Calculations with HSE06 in the unnamed plane-wave code, made for one candidate at a time, are used to identify which of 17 selenium-doped crystals has a maximum gap near the Fermi level of 1.93 eV, within 0.20 eV.

For each candidate, the change in volume per atom is known from earlier calculations and is given here.

```
candidate   crystal structure                      defect  change in volume (%)
BeCd3S4                 P-43m  Se-doped, cell of 32 atoms                   0.9
Zn2BiSbO6                 R-3  Se-doped, cell of 30 atoms                   8.4
SrZrO3                   Pnma  Se-doped, cell of 40 atoms                   3.7
Y2C3N6                   C2/m  Se-doped, cell of 33 atoms                   5.3
ZnS                    P6_3mc  Se-doped, cell of 36 atoms                   1.9
Mg2C             antifluorite  Se-doped, cell of 48 atoms                   2.5
Mg2GeO4                spinel  Se-doped, cell of 56 atoms                   3.6
InSb              zinc blende  Se-doped, cell of 32 atoms                   1.3
Sr2Hf3O8                 C2/m  Se-doped, cell of 26 atoms                   3.8
La3Au3Bi4               I-43d  Se-doped, cell of 40 atoms                  -0.5
Ca2Ta2O7                Fd-3m  Se-doped, cell of 44 atoms                   3.5
In2O3                    R-3c  Se-doped, cell of 40 atoms                   1.5
GeS2                     Fdd2  Se-doped, cell of 36 atoms                   0.5
Ga4SnSb2Te              I-42m  Se-doped, cell of 32 atoms                  -1.3
MgWO4                    P2/c  Se-doped, cell of 24 atoms                  12.9
MgAl2O4                  Cmcm  Se-doped, cell of 70 atoms                   3.4
TiAl2O5                  Cmcm  Se-doped, cell of 48 atoms                   5.4
```

Guided by earlier results for selenium-doped crystals, in which a larger change in volume per atom mostly came with a larger maximum gap near the Fermi level, the search picks its candidates accordingly.

The first candidate is Se-doped ZnS, with a calculated maximum gap near the Fermi level of 2.23 eV.

A smaller change in volume per atom is needed after this high result, and Se-doped InSb, at 1.3 %, is calculated next, giving 0.79 eV.

This is too low, so a crystal with a larger change in volume per atom comes next: Se-doped In2O3, whose change in volume per atom is 1.5 %. It gives 2.06 eV.

Since its value falls within the tolerance, this crystal is the one sought.